Among 15 crystals that contain hafnium, we look for a formation energy of -3.0145 eV/atom, within 0.1000 eV/atom. One candidate at a time, PBEsol calculations in VASP give the formation energy. Previous calculations supply the mean nearest-neighbour distance for all candidates. We list them here.

| candidate | structure | mean nearest-neighbour distance (Å) |
|---|---|---|
| HfPdPb | half-Heusler | 2.755 |
| ZrHf2V2Se10 | R3m | 2.691 |
| BaHfFe2O6 | P4/mmm | 2.011 |
| HfPd4Ge | P-6m2 | 2.614 |
| Zr3Hf5Si8 | Pm | 2.576 |
| Hf6FeTeS | P-6 | 2.636 |
| BaHfAl6Ni4 | P6/mmm | 2.565 |
| CaHf2PbO6 | Pmm2 | 2.106 |
| HfTaWN3 | P3m1 | 2.180 |
| CeHfN2 | P4/mmm | 2.369 |
| HfTaN | P31m | 2.177 |
| Hf3TaB8 | P6/mmm | 2.019 |
| HfSiO4 | Fmmm | 1.721 |
| Hf5B4N | R-3m | 2.348 |
| Hf2Fe4SnC | P4/mmm | 2.515 |

Earlier results for crystals that contain hafnium suggest a rule of thumb. If the mean nearest-neighbour distance is larger, the formation energy is mostly higher as well, and this steers the search.

1. We begin with Hf2Fe4SnC and obtain a formation energy of 0.2996 eV/atom.
2. We need a lower result, so we take BaHfFe2O6, with a smaller mean nearest-neighbour distance of 2.011 Å. The calculation gives -2.0661 eV/atom.
3. From the last two points, a straight line gave about 1.809 Å for the mean nearest-neighbour distance at the target. HfSiO4, with 1.721 Å, was nearest among those left and gave -3.0563 eV/atom.

This crystal meets the target of -3.0145 eV/atom, so the search ends after three runs.